**A crystal with a chosen density among crystals of three elements**

The task is to find which of 12 crystals of three elements has a density of 5.98 g/cm³, to within 0.10 g/cm³. We work through the candidates one by one. The calculations use PBE+D3(BJ) in GPAW. We already know the mean atomic mass for all candidates. The table shows these values.

```
candidate,mean atomic mass (u)
VBiSe4 (P-6m2),96.0
GaInBi2 (P-4m2),150.6
VAsCl (P3m1),53.8
Mo5Te3Se7 (Cm),94.4
Si4SnC5 (I-4),29.1
B2PN (Pmm2),16.7
W2TeSe3 (P3m1),122.0
TiSeS (R3m),53.0
VInSe4 (Pmn2_1),80.3
LiBiCl4 (C2/m),59.6
HgSCl (P2_1/m),89.4
GaAuSe2 (P3m1),106.2
```

Among crystals of three elements, a higher mean atomic mass mostly goes with a higher density. This is known from earlier results. It guided my choice.

1. The first candidate is W2TeSe3. Its density comes out as 9.74 g/cm³.
2. The result is above the target. The next candidate should have a lower mean atomic mass. We choose VAsCl, at 53.8 u. It gives 5.12 g/cm³.
3. The last two results give a linear estimate of about 66.5 u for the mean atomic mass. Among those left, LiBiCl4 is nearest, at 59.6 u. It gives 3.90 g/cm³.
4. With LiBiCl4, we got further from the target. This does not fit the rule of thumb. The mean atomic mass is only part of the story. The search continues. Since the result is too low, we look for a higher mean atomic mass. VBiSe4 has 96.0 u. Its result is 6.91 g/cm³.
5. A straight line through the last two results puts the target at a mean atomic mass of about 84.8 u. Of the crystals left, VInSe4 comes closest, at 80.3 u. It gives 6.07 g/cm³.

The value is close enough to 5.98 g/cm³. This crystal is the answer.